# Locating a target density of states near the Fermi level among films with (110) faces that contain cobalt

Among 14 films with (110) faces that contain cobalt, one with a density of states near the Fermi level of 1.07 states/eV per atom, within 0.04 states/eV per atom, is sought. Candidates are calculated one at a time with PBEsol in Quantum ESPRESSO.

For each candidate the mean nearest-neighbour distance is known from earlier calculations and appears in the following table.

```
candidate	crystal structure	film	mean nearest-neighbour distance (Å)
FeCoPt2(110)	–	8 Å, Co at the surface	2.5395
CoNiPt2(110)	Pmmm	6.4 Å	2.5696
CoNi2Pd2(110)	I4mm	5.6 Å	2.4612
AlCo(110)	–	8 Å, Al at the surface	2.4125
CoCuAg2(110)	P4mm	3.8 Å	2.4571
Co(110)	fcc	7.4 Å	2.3464
MnBe2Co(110)	Heusler	5.6 Å	2.2349
CoSi2(110)	P4/mmm	9.5 Å	2.2680
AlFeCo2(110)	–	8 Å, Fe at the surface	2.4012
Fe2CoPt(110)	Pmmm	6.3 Å	2.4429
FeCo(110)	CsCl type	7.9 Å	2.3812
MnGaCo2(110)	Heusler	4.0 Å	2.4058
Nb2CoRh(110)	–	8 Å, Co at the surface	2.6227
Fe2CoNi(110)	P4/mmm	4.1 Å	2.3453
```

Among films with (110) faces that contain cobalt, a larger mean nearest-neighbour distance has mostly come with a higher density of states near the Fermi level in earlier results, which guides the selection. For Fe2CoNi(110), the first candidate, the density of states near the Fermi level comes out as 0.74 states/eV per atom. Since the result is too low, Fe2CoPt(110) is taken next, with its larger mean nearest-neighbour distance of 2.4429 Å. It gives 0.81 states/eV per atom. The result is too low, which points to a larger mean nearest-neighbour distance. The next candidate is therefore FeCoPt2(110), with a mean nearest-neighbour distance of 2.5395 Å, and it gives 1.10 states/eV per atom. The result meets the target of 1.07 states/eV per atom within the tolerance, so this is the crystal sought.